Goal of this workflow: a lattice parameter c of 5.557 Å (within 0.020 Å) for LaLuO3 (P3m1), reached by adjusting the pressure. Each run is a PBE+D3(BJ) calculation in Quantum ESPRESSO. The settings available for a run are 0, 4, 8 and 16 GPa, and nothing in between.

To begin, we calculate at 0 GPa. The result is 5.912 Å.

We know that pressure usually shortens the lattice parameters. With the current value too high, the workflow steps to 8 GPa and obtains 5.715 Å.

Drawing a straight line through the last two points puts the target near 14.4 GPa. We run at 16 GPa, the closest setting we can use, and get 5.560 Å.

This meets the target within the tolerance. The search took three runs in total.